# Matching a wanted electron affinity among films with (010) faces that contain oxygen

The question is which of 11 films with (010) faces that contain oxygen reaches an electron affinity of 5.9 eV, within 0.1 eV. We answer it by calculating one candidate after the other with LDA in Quantum ESPRESSO. Below is the mean nearest-neighbour distance of each candidate, taken from earlier calculations.

```
candidate        crystal structure    film  mean nearest-neighbour distance (Å)
V2O5(010)                     Pmmn  11.6 Å                               1.6870
ZrTiO4(010)                     Pc  14.8 Å                               1.9007
ZrO2(010)                   P2_1/c  10.4 Å                               2.0213
Li3Zn2SbO6(010)               C2/m   9.0 Å                               1.9800
AlInCu2O4(010)                C2/m   6.0 Å                               1.8380
Sc2TiSiO7(010)                  Cm   8.6 Å                               1.7585
TiO2(010)                     Pnma   9.2 Å                               1.8055
LaYO3(010)                  P2_1/m   7.5 Å                               2.2029
HfTiO4(010)                     Pc   9.8 Å                               1.8829
SiSe2O6(010)                P2_1/c   6.5 Å                               1.7533
ZrHfO4(010)                     Pc   5.0 Å                               1.9902
```

To choose the next candidate, we use a trend seen in earlier results for films with (010) faces that contain oxygen: where the mean nearest-neighbour distance is larger, the electron affinity is mostly smaller.

Our first candidate, TiO2(010), has an electron affinity of 4.6 eV.

The value lies below the target. Moving to a smaller mean nearest-neighbour distance, we calculate V2O5(010), whose mean nearest-neighbour distance is 1.6870 Å, and get 5.8 eV.

This value is within the tolerance, so this crystal is the one we wanted.